Among 14 crystals that contain lithium, one is to be found whose effective electron mass equals 0.33 mₑ within a tolerance of 0.02 mₑ. The candidates are calculated one after another, with r2SCAN in GPAW. The calculations were performed on structures previously relaxed with PBEsol. The table below lists the band gap of the candidates, taken from earlier calculations.

\begin{tabular}{lrr}
\hline
candidate & structure & band gap (eV) \\
\hline
CsLiTa2O6 & R3m & 3.163 \\
NaLiHgTe2 & P-4m2 & 0.811 \\
Li8Se3O & Pm-3m & 2.947 \\
LiGaSiO4 & C2/m & 4.304 \\
Li2NbBiO6 & R3 & 1.960 \\
KLiH2S2 & P-4m2 & 3.668 \\
BaLiGaP2 & I-4m2 & 0.695 \\
K3Li3AsP & R3m & 1.574 \\
Li2BiSbO6 & R3 & 1.550 \\
Na2LiAlH6 & Fm-3m & 3.330 \\
NaLi2F3 & P2/m & 8.557 \\
LiAlTe2 & I-42d & 2.714 \\
Li5AsO & F-43m & 0.898 \\
Li4IBr3 & Pm-3m & 5.757 \\
\hline
\end{tabular}

Earlier results for crystals that contain lithium show that those with a larger band gap mostly have a larger effective electron mass. This is used to guide the choice of the next candidate.

The first candidate is Li8Se3O, and its effective electron mass is found to be 0.43 mₑ.

As the result is too high, Li2NbBiO6 is taken next, its band gap of 1.960 eV being smaller. The calculation gives 0.69 mₑ.

For Li2NbBiO6, the value departs from the target instead of approaching it, which shows that the band gap is not the only factor. The search goes on. As the result is too high, BaLiGaP2 is taken next, its band gap of 0.695 eV being smaller. The calculation gives 0.32 mₑ.

The crystal sought has thus been found, after three runs.